### Selection among single layers that contain oxygen by in-plane Young's modulus

Among 14 single layers that contain oxygen, one with an in-plane Young's modulus of 166.4 N/m, within 6.0 N/m, was searched for by calculating candidates one by one with r2SCAN in VASP.

The mean nearest-neighbour distance of each candidate, known from earlier calculations, is listed in the following table.

```
candidate,mean nearest-neighbour distance (Å)
ZrO2,2.115
BiBrO,2.617
CdSnO2,2.202
SnO2,2.096
RuO2,1.991
PtO2,2.036
TiO2,1.968
BiOF,2.415
Cs2O,2.860
Tl2O,2.540
IrO2,2.020
WO2,2.044
BiIO,2.695
BiClO,2.566
```

In earlier results for single layers that contain oxygen, those with a larger mean nearest-neighbour distance were mostly found to have a lower in-plane Young's modulus, and the candidates were selected accordingly.

We began with BiOF, whose in-plane Young's modulus comes out as 104.8 N/m. Next, ZrO2 was chosen for its smaller mean nearest-neighbour distance of 2.115 Å, since the previous value was too low. It yields 159.6 N/m. From the last two results, a straight line meets the target at a mean nearest-neighbour distance of roughly 2.078 Å. Among those left, SnO2 is nearest with 2.096 Å, and its result is 135.0 N/m. For SnO2, the value departs from the target despite the rule of thumb, showing that the mean nearest-neighbour distance is not all that matters. We proceeded with the search. Being too low, the value calls for a smaller mean nearest-neighbour distance. For TiO2, with 1.968 Å, the result is 167.4 N/m. The search among crystals stopped here, with the sought crystal identified after four runs.